The task is to find the pressure at which Al2GaAs2P (P3m1) has a minimum direct gap of 2.03 eV, to within 0.01 eV. The minimum direct gap is calculated with G0W0@PBE in ABINIT 10.8.3. The crystal structures were relaxed beforehand with PBEsol. Only the settings 0, 0.5, 1 and 2 GPa are available for the runs, so the answer has to be one of these.

A first run is made at 1 GPa, and it gives 2.12 eV. The first result exceeds the target. A second point is needed to see the direction, so we calculate at 0.5 GPa and get 2.08 eV. A linear estimate based on the last two runs gives about −0.13 GPa. Running at the nearest setting, 0 GPa, yields 2.03 eV. The search is therefore complete after three runs, with the result within the tolerance.

The runs described so far are summarised in the following table, in the order they were made.

| pressure (GPa) | minimum direct gap (eV) |
|---|---|
| 1 | 2.12 |
| 0.5 | 2.08 |
| 0 | 2.03 |